**Which of the crystals of space group Pm has the wanted density**

The target was a density of 5.7 g/cm³, within 0.2 g/cm³, and the candidates were 11 crystals of space group Pm. I calculated them one at a time with PW91 in SIESTA.

I already had the mean atomic mass for all candidates:

| candidate | mean atomic mass (u) |
|---|---|
| PdPtSiGe | 100.6 |
| Pd3PtSi2Ge2 | 89.5 |
| BaCaTi2O6 | 36.9 |
| Ni2Pd2Si3Ge | 60.9 |
| NiPt3Si3Ge | 100.1 |
| HfTi3Si4 | 54.3 |
| KScHfSnO6 | 47.7 |
| ZnHgS2O8 | 38.2 |
| In3SbAsP | 95.4 |
| TiCo2IrSi4 | 58.8 |
| Nb2PtIrMo4 | 119.6 |

Among crystals of space group Pm, earlier results showed mean atomic mass and density mostly rising together: a higher mean atomic mass usually meant a higher density. This guided the choice.

1. The search began with TiCo2IrSi4, for which I got 7.6 g/cm³.
2. The result was above the target, so the next candidate needed a lower mean atomic mass. I chose ZnHgS2O8 (38.2 u), which gave 5.2 g/cm³.
3. The last two points, on a straight line, pointed to a mean atomic mass of about 42.5 u. Among the remaining crystals, KScHfSnO6 with 47.7 u was closest. It gave 5.6 g/cm³.

Since that was close enough to 5.7 g/cm³, this crystal was the one sought.